Using PET-OMat-S in UPET, the maximum zone-centre phonon frequency without LO shift is calculated for candidates from 10 crystals of space group P3m1 in turn until one lies within 10.00 cm⁻¹ of 181.76 cm⁻¹.

The bulk modulus of each candidate is known from earlier calculations and is listed below.

| candidate | bulk modulus (GPa) |
|---|---|
| HfTaVN3 | 257.9 |
| AlGa5As2P4 | 63.0 |
| Ti3Pt3SiGe2 | 158.9 |
| TaGeC2 | 176.6 |
| Zn2HgTe2Se | 40.6 |
| In8Sb3As4N | 43.4 |
| Zn6TeSe4S | 54.1 |
| InAuPdSb | 79.3 |
| Cd5HgTe4Se2 | 36.5 |
| Zn3Hg3SeS5 | 55.0 |

Earlier results for crystals of space group P3m1 show that those with a higher bulk modulus mostly have a higher maximum zone-centre phonon frequency without LO shift. This guides the choice of the next candidate. The first candidate is Zn6TeSe4S, with a maximum zone-centre phonon frequency without LO shift of 298.53 cm⁻¹. The value exceeds the target, so the search moves to a lower bulk modulus. Cd5HgTe4Se2, at 36.5 GPa, gives 175.78 cm⁻¹. The result matches the target of 181.76 cm⁻¹ within the tolerance, so this crystal is the one sought.